Task: among 9 crystals that contain antimony, locate one whose effective hole mass lies within 0.020 mₑ of 0.104 mₑ. Each candidate gets its own PBEsol+U calculation in VASP 6.6.1. The band gaps of the candidates come from earlier calculations and are listed below.

```
candidate	structure	band gap (eV)
SrYbMg4Sb4	P2/m	0.61
SrEuMg4Sb4	P2/m	0.57
MgZnSi2Sb2As2	C2	0.39
BaSrMg4Sb4	P2/m	0.75
SrCaMg4Sb4	P2/m	0.72
ZnSiSbAs	I2_12_12_1	0.36
TiCdSb2S6	R3	0.76
TiZnSb2S6	R3	0.69
CaTiSb2S6	R3	0.68
```

Within crystals that contain antimony, earlier results show that a larger band gap mostly means a larger effective hole mass. The search relies on this rule for these crystals only.

We start with SrEuMg4Sb4 and get 0.198 mₑ. Above target, so a smaller band gap is next: MgZnSi2Sb2As2 (0.39 eV) gives 0.152 mₑ. The result lies above the target. Next is ZnSiSbAs, whose band gap is smaller (0.36 eV), and it yields 0.104 mₑ. The result meets the target of 0.104 mₑ, so this crystal is the answer.